Which of 11 crystals of 5 elements has a volume per atom of 12.372 Å³, within 0.500 Å³? The volume per atom is computed one candidate at a time with r2SCAN in the unnamed plane-wave code.

Known mean atomic mass of each candidate:

\begin{tabular}{lr}
\hline
candidate & mean atomic mass (u) \\
\hline
CdCu2PbTeS3 (Cm) & 83.81 \\
AlGa2In3As2P4 (Cm) & 65.39 \\
Li2In4Bi2SeS3 (C2) & 88.86 \\
Li5MoAsPN (Pmmm) & 27.84 \\
BaGaBO3F2 (P-62c) & 37.98 \\
Ba3SrNb2Al2O12 (I4mm) & 46.57 \\
Ni2PdPtSi2Ge2 (Pm) & 77.54 \\
MgGaInSnN4 (Pm) & 47.95 \\
NaSrLaTeO6 (F-43m) & 47.31 \\
CuAg3Ge4P4S4 (R3m) & 58.11 \\
Sr2TiTaNi2As4 (C222) & 82.11 \\
\hline
\end{tabular}

Going by past results for crystals of 5 elements, those with a higher mean atomic mass mostly show a larger volume per atom, and the candidate is chosen accordingly.

First up: MgGaInSnN4, giving 13.639 Å³. Above the target. A lower mean atomic mass is tried with Ba3SrNb2Al2O12 (46.57 u), which gives 12.668 Å³. That is the one, so no further candidates need to be checked.